Setting the biaxial strain in the (11-20) plane to reach a target mean nearest-neighbour distance in Si3N4 (P6_3/m)

At which biaxial strain in the (11-20) plane does the mean nearest-neighbour distance of Si3N4 (P6_3/m) come to 1.743 Å, within 0.001 Å? We answered this with PET-OMAD-S+D3(BJ) calculations in UPET 0.3.1. Only 0, +1, +2 and +3 % are available as settings for the runs.

At 0 %, the result is 1.730 Å.

It is known that stretching a crystal usually moves its atoms apart. The result so far was too low, so the next setting was +1 %. This gave 1.735 Å.

A straight line through the last two runs reaches the target at about +2.6 %. The nearest available setting is +3 %, which gives 1.743 Å.

This lies within the tolerance, which ends the search after three runs.